This search covers 10 crystals of space group I4_1/amd. We seek a band gap of 1.4 eV within 0.1 eV. Each candidate is calculated in turn with WC in Quantum ESPRESSO 7.5. Structural relaxation was done separately, with PBEsol. We already know the mean atomic mass of all candidates. The table shows it.

| candidate | mean atomic mass (u) |
|---|---|
| V2N | 38.63 |
| GeO2 | 34.88 |
| NbO2 | 41.63 |
| TiO2 | 26.62 |
| ZrHfC2 | 73.43 |
| SnO2 | 50.24 |
| ScAlN2 | 24.99 |
| ZrTaC2 | 74.05 |
| ZrTiC2 | 40.78 |
| LiInO2 | 38.44 |

This trend holds for crystals of space group I4_1/amd in earlier results: a higher mean atomic mass mostly means a smaller band gap. It guides the next choice.

We start with ZrTaC2. It gives 0.0 eV. Since the value is too low, we try SnO2. Its mean atomic mass of 50.24 u is lower. The result is 1.4 eV. The result is close enough to 1.4 eV, so this is the crystal looked for.